### Finding a wanted band gap among crystals of space group Pm

I used HSE06 in the unnamed code to find which of 12 crystals of space group Pm reaches a band gap of 1.22 eV. The tolerance was 0.08 eV, and each run covered one candidate. Before these calculations, the structures were relaxed with rVV10.

Below is the mean atomic mass of each candidate, known before the search.

```
candidate,mean atomic mass (u)
Pb4SO3,113.6
Pb4TeSeS2,137.4
WMoO6,47.0
Cr3WO12,33.2
Ge3SnTeSe3,87.6
Sn4TeSeS2,93.2
WMo3O12,41.5
Pb4S3O,117.6
SnPb3TeSe3,138.1
GePb3Se4,126.3
CrMo3O12,33.2
CrMoO6,30.5
```

I went by a trend seen in earlier results for crystals of space group Pm. Those with a higher mean atomic mass mostly have a smaller band gap. The search began with GePb3Se4. That gives 0.53 eV. The result is below the target. I moved to a crystal with a lower mean atomic mass, Sn4TeSeS2 with 93.2 u. It comes out at 0.84 eV. The linear estimate from the last two results points to a mean atomic mass near 52.6 u. The closest remaining candidate is WMoO6, with 47.0 u. Its result is 2.56 eV. The last two results, on a straight line, reach the target at a mean atomic mass near 83.0 u. Among the candidates left, Ge3SnTeSe3 is nearest with 87.6 u. It comes out at 1.07 eV. I stopped the search after four runs without a match. We were aiming for 1.22 eV. The results and the search rule put the wanted mean atomic mass between 47.0 u and 87.6 u. No candidate left untried has a mean atomic mass in that window. The closest was Ge3SnTeSe3, with 1.07 eV.